## Screening of crystals of three elements for a set basal-plane phonon-limited resistivity at 300 K

Among 12 crystals of three elements, a crystal with a basal-plane phonon-limited resistivity at 300 K of 10.4 μΩ cm, within 0.9 μΩ cm, is sought. Each basal-plane phonon-limited resistivity at 300 K comes from an r2SCAN calculation in the unnamed code, done one candidate after another. The table below lists the Drude plasma energy of each candidate, taken from earlier calculations.

```
candidate  structure  Drude plasma energy (eV)
Lu3Sb2S        P-3m1                       3.5
Al3PtRu2      P4/mmm                       5.6
TaWC            P3m1                       5.8
Nb2GaC           R3m                       4.7
Ti3C2N        I4/mmm                       5.3
InNi2Cu       P4/mmm                       4.5
ZrTa2C3        P-3m1                       6.3
TaVC            P3m1                       3.0
Al3Ni2Pt      P4/mmm                       6.8
Ti2CuW        P4/mmm                       4.7
Zr3C2N        I4/mmm                       5.4
NiAuSn2        P-3m1                       6.4
```

Earlier results for crystals of three elements show that those with a higher Drude plasma energy mostly have a lower basal-plane phonon-limited resistivity at 300 K, and this guides the choice.

For the first candidate, ZrTa2C3, the result is 21.4 μΩ cm. Since the result is too high, Al3Ni2Pt is chosen for its higher Drude plasma energy (6.8 eV). It gives 9.9 μΩ cm. This matches the target of 10.4 μΩ cm within the tolerance, and after two runs the crystal sought has been found.